We seek the pressure at which YCuO2 (P6_3/mmc) attains a lattice parameter a of 3.5164 Å, within 0.0070 Å, using PBE calculations in VASP. Calculations are, however, available only at 0, 3, 6, 9 and 12 GPa, so the answer must be drawn from these settings alone.

At 0 GPa, the calculation yields 3.5525 Å. 6 GPa is the setting taken next. The reasoning is straightforward: the value is at present too high, and pressure usually shortens the lattice parameters. At 6 GPa the calculation gives 3.4810 Å. A linear estimate from the last two points places the target near 3.0 GPa, so the next run is at 3 GPa, the closest setting available. It gives 3.5150 Å. With the target met to within the tolerance, nothing further is required.

The calculations just described are summarised, run by run and in the order performed, in the following table.

```
pressure (GPa)   a (Å)
0               3.5525
6               3.4810
3               3.5150
```